A lattice parameter a of 4.43 Å, within 0.06 Å, is sought among 8 crystals with the rock-salt structure, calculating the candidates one by one with revPBE+D3(BJ) in the unnamed plane-wave code. Already known for each candidate is the mean atomic mass, listed as follows.

| candidate | mean atomic mass (u) |
|---|---|
| ZrS | 61.64 |
| ZrC | 51.62 |
| TiC | 29.94 |
| LaSe | 108.94 |
| LaS | 85.48 |
| ScAs | 59.94 |
| LaTe | 133.25 |
| HgS | 116.33 |

In crystals with the rock-salt structure, as earlier results show, the lattice parameter a mostly rises with the mean atomic mass, being larger where the mean atomic mass is higher, and the choice follows this. For LaSe, the first candidate, the lattice parameter a comes out as 6.01 Å. Since the result is too high, TiC is taken next, with its lower mean atomic mass of 29.94 u. It gives 4.27 Å. This result is too low, so a crystal with a higher mean atomic mass is taken next: ScAs, with a mean atomic mass of 59.94 u. It gives 5.38 Å. Since the result lies above the target, the next candidate should have a lower mean atomic mass. The choice is ZrC (51.62 u), giving 4.66 Å. After four runs, the search closes without a match. The guiding rule and the data gathered point to a mean atomic mass between 29.94 u and 51.62 u, but none of the remaining candidates lies there. The nearest value obtained was that of TiC, at 4.27 Å.